Using the unnamed code with r2SCAN, we search for the pressure giving LiAu2Sb2 (I4/mmm) a lattice parameter a of 4.55 Å, within 0.01 Å. Only the settings 0, 0.5, 1 and 1.5 GPa are available for runs.

A first run at 0 GPa returns 4.60 Å. Next comes 0.5 GPa, chosen because pressure usually shortens the lattice parameters and the value so far is too high. This run gives 4.58 Å.

Not far enough yet. The next run, at 1 GPa, yields 4.55 Å. This lies within the tolerance of the target, so the search ends after three runs.

The following table gives each run in turn, from first to last.

| pressure (GPa) | a (Å) |
|---|---|
| 0 | 4.60 |
| 0.5 | 4.58 |
| 1 | 4.55 |